## Finding the strain along [001] under uniaxial stress that gives CdTe (zinc blende) the wanted uniaxial stress

At which strain along [001] under uniaxial stress does the uniaxial stress of CdTe (zinc blende) reach 0.82 GPa, within 0.07 GPa? I answer this question with PBEsol calculations in Quantum ESPRESSO 7.5. For this question, I am limited to -3, -1.5, +1.5 and +3 %.

I begin at −1.5 %, which gives −0.35 GPa. My result is too low at this point. Since more stretching needs more tensile stress, the next setting should be +1.5 %. It gives 0.38 GPa. From the last two runs, a straight line suggests about +3.3 %. I take +3 %, the nearest available setting, which gives 0.78 GPa. That meets the tolerance, and the search is complete.